## Searching among films that contain beryllium for a crystal with a prescribed minimum direct gap

The aim of this numerical experiment is to find, among 12 films that contain beryllium, one whose minimum direct gap is 1.947 eV within 0.100 eV. The minimum direct gap is calculated with PBEsol in the unnamed plane-wave code, one candidate at a time.

For each candidate, the mean nearest-neighbour distance is already known from previous calculations, as the table shows.

```
candidate          crystal structure                     film  mean nearest-neighbour distance (Å)
BeSnP2(110)                    I-42d                    7.6 Å                                 2.22
ZnBeTe2(110)                   I-42d                    6.2 Å                                 2.43
Be3CdSeS3(11-20)                 R3m                    9.0 Å                                 2.14
BeCdHgSe3(11-20)                P3m1                    8.1 Å                                 2.40
ZnBeS2(11-20)                    R3m                    3.6 Å                                 2.07
BeAg2SnS4(100)                   I-4                    5.6 Å                                 2.20
Zn4BeTe2Se3(100)                Imm2                    8.1 Å                                 2.39
Be5Sn5As4P6(110)                   –  10 Å, As at the surface                                 2.25
BeO(101)                    P4_2/mnm                   11.6 Å                                 1.57
Be5Sn5Sb4P6(110)                   –  10 Å, Sb at the surface                                 2.28
Na2Be2O3(001)                 P2_1/c                    9.8 Å                                 1.78
Be4CdSe2S3(11-20)                R3m                    3.6 Å                                 2.07
```

Earlier results for films that contain beryllium show that those with a larger mean nearest-neighbour distance mostly have a smaller minimum direct gap, and this guides the choice of the next candidate. As the first candidate we take BeCdHgSe3(11-20). Its minimum direct gap comes out at 1.358 eV. To raise the value toward the target, a crystal with a smaller mean nearest-neighbour distance is chosen next: Be5Sn5Sb4P6(110), at 2.28 Å, which gives 0.586 eV. For Be5Sn5Sb4P6(110) the result departs from the target instead of approaching it, so the mean nearest-neighbour distance cannot be all that matters. The search goes on from here. Because the last result is too low, we move to ZnBeS2(11-20), whose mean nearest-neighbour distance of 2.07 Å is smaller. The calculation yields 3.740 eV. The straight line through the last two results hits the target near 2.19 Å in mean nearest-neighbour distance. Of the crystals left, BeAg2SnS4(100) is nearest, with 2.20 Å. It comes out at 1.895 eV. This lies within the tolerance around the target of 1.947 eV, so this crystal is the one sought, found after four runs.